# Which of the crystals of space group P3m1 that contain carbon has the wanted elastic constant C12

Target: an elastic constant C12 of 172.4 GPa, within 5.0 GPa. The candidates are 12 crystals of space group P3m1 that contain carbon. We run MACE-MPA-0 calculations in MACE 0.3.16, one crystal after another. The table below shows the formation energy for each candidate. These values come from earlier calculations.

| candidate | formation energy (eV/atom) |
|---|---|
| Zr2Nb4C3N3 | -0.9268 |
| VGaGeC | 0.2171 |
| MoSi4C5 | -0.1085 |
| Si5GeSnC5 | 0.1539 |
| NbWC | -0.2962 |
| NbSi4Ge2C3 | 0.0325 |
| V7GeSnC7 | 0.0800 |
| Ti2MnCN2 | -1.0606 |
| Ge2Sn2Pb3C3 | 0.8192 |
| GeSiC2 | 0.0812 |
| TiNb2SiC4 | -0.0403 |
| Ta3W3C4 | -0.2565 |

Earlier results for crystals of space group P3m1 that contain carbon show a trend. Those with a higher formation energy mostly have a lower elastic constant C12. We use this to guide the choice.

1. The search begins with VGaGeC, which gives 78.6 GPa.
2. This is too low. So we pick a crystal with a lower formation energy: Zr2Nb4C3N3, at -0.9268 eV/atom. It gives 193.1 GPa.
3. Since the value is too high, we look for a higher formation energy. NbWC has -0.2962 eV/atom. It gives 173.5 GPa.

We have our crystal. NbWC yields 173.5 GPa, within range of 172.4 GPa, after three runs.